Going through germanium vacancies in crystals that contain oxygen to hit a chosen defect formation energy

The question is which of 9 germanium vacancies in crystals that contain oxygen reaches a defect formation energy of 10.5 eV, give or take 0.3 eV. Each candidate gets its own PBEsol calculation in Quantum ESPRESSO 7.5.

Here is the maximum shift of a host atom of each candidate, from earlier calculations:

```json
[
  {"candidate": "GeO2", "crystal structure": "P3_221", "defect": "Ge vacancy, cell of 26 atoms", "max. shift of a host atom (Å)": 0.6},
  {"candidate": "Mg2SiGeO6", "crystal structure": "R3", "defect": "Ge vacancy, cell of 39 atoms", "max. shift of a host atom (Å)": 0.3},
  {"candidate": "Si2GeO6", "crystal structure": "C2", "defect": "Ge vacancy, cell of 35 atoms", "max. shift of a host atom (Å)": 0.3},
  {"candidate": "PbGeO3", "crystal structure": "cubic perovskite", "defect": "Ge vacancy, cell of 39 atoms", "max. shift of a host atom (Å)": 0.5},
  {"candidate": "SiGeO4", "crystal structure": "Pmmm", "defect": "Ge vacancy (site 1 of 2), cell of 35 atoms", "max. shift of a host atom (Å)": 0.1},
  {"candidate": "TiGeO4", "crystal structure": "F-43m", "defect": "Ge vacancy, cell of 23 atoms", "max. shift of a host atom (Å)": 0.1},
  {"candidate": "ZrGe3O8", "crystal structure": "Pmmm", "defect": "Ge vacancy (site 3 of 3), cell of 35 atoms", "max. shift of a host atom (Å)": 0.6},
  {"candidate": "SrGe2PbO6", "crystal structure": "P4/mmm", "defect": "Ge vacancy, cell of 29 atoms", "max. shift of a host atom (Å)": 0.9},
  {"candidate": "GeSnO4", "crystal structure": "Cmmm", "defect": "Ge vacancy, cell of 23 atoms", "max. shift of a host atom (Å)": 0.2}
]
```

Looking at earlier results for germanium vacancies in crystals that contain oxygen, we see that a larger maximum shift of a host atom usually comes with a lower defect formation energy. That tells us where to look.

1. We start with the Ge vacancy in TiGeO4, and its defect formation energy comes out at 13.4 eV.
2. The value being too high, the search turns to the Ge vacancy in Mg2SiGeO6, which has a larger maximum shift of a host atom (0.3 Å). Its calculated value is 10.7 eV.

This crystal fits, and the search ends after two runs.